Goal: the biaxial strain in the (100) plane that brings the band gap of Sc2AlGaO6 (Cm) to 3.763 eV, within 0.020 eV. Each run is a calculation with LDA in SIESTA. Structural relaxation was done beforehand with PBEsol. Runs are possible only at the following settings: 0, +1.2, +2.4 and +3.6 %.

The run at 0 % comes out at 3.865 eV. The starting point was the extreme setting, and the value it produced was too high. Because no setting lies further out, the remaining candidates are all on one side. Running +2.4 % gives 3.608 eV. A linear estimate from the last two points puts the target near +1.0 %. I run at +1.2 %, the closest setting, and get 3.753 eV. The result is within the tolerance, so no further runs are needed. The search took three runs in total.